It is to be found which of 9 crystals that contain phosphorus reaches a mean nearest-neighbour distance of 2.0427 Å to within 0.0200 Å. For this, PET-OMat-S calculations in UPET are run on one candidate at a time.

For all candidates, the mean atomic mass is known in advance. The values are given in the following table.

```
candidate          mean atomic mass (u)
AlGa3P2N2 (Cm)                    40.76
Nb3AsP2 (Fdd2)                    69.26
Al2GaSbP2 (Imm2)                  51.23
Al2GaP3 (Cmcm)                    36.10
Rb4CuPBr3 (P-6m2)                 75.12
SrZn2P2 (P-3m1)                   56.07
V6PN2 (P-31c)                     40.52
Ga3AsPN (P3m1)                    54.85
In4SbAsP2 (Cm)                    89.74
```

For crystals that contain phosphorus, it is known from earlier results that a higher mean atomic mass mostly goes with a larger mean nearest-neighbour distance. Candidates are chosen with this in mind.

A first calculation was made for Al2GaSbP2, giving 2.4533 Å. That is too high, so the next candidate should have a lower mean atomic mass: V6PN2, with a mean atomic mass of 40.52 u. It gives 2.0438 Å. The target of 2.0427 Å is met by this crystal, so the search is ended here.